Here is a search problem. Which of these 11 films that contain oxygen has an electron affinity of 6.11 eV to within 0.20 eV? We answer it with SIESTA at the PBE level, one candidate after another. Keep in mind that the geometries come from an earlier relaxation with r2SCAN. From earlier calculations we already know the band gap of every candidate:

```
candidate        crystal structure    film  band gap (eV)
HfSnO4(010)                 P2_1/c   4.8 Å          2.405
AlGaO3(010)                     Cc   8.4 Å          3.140
ScAlO3(11-20)                  R3c   7.6 Å          3.712
BaZrO3(100)                 I4/mcm  11.9 Å          3.497
KNO3(11-20)                    R3m   5.5 Å          3.311
LaTaSiGeO8(100)              I-4m2   6.9 Å          2.905
GeO2(110)                   rutile  12.5 Å          1.546
MgSb2O6(100)              P4_2/mnm   7.1 Å          1.873
LaY3O6(11-20)                 P3m1   7.4 Å          3.211
ZrTiO4(001)                   P2_1  15.4 Å          2.602
HfTiO4(100)                   Pmma   7.8 Å          2.371
```

For films that contain oxygen, earlier results show the band gap and the electron affinity mostly moving in opposite directions, so a larger band gap suggests a smaller electron affinity. That guides our choice. The first candidate is LaY3O6(11-20). Its electron affinity comes out as 0.82 eV. Being below the target, the result points to a smaller band gap. For GeO2(110) (band gap 1.546 eV), the calculation gave 6.18 eV. The result is close enough, so the search can stop here with this crystal.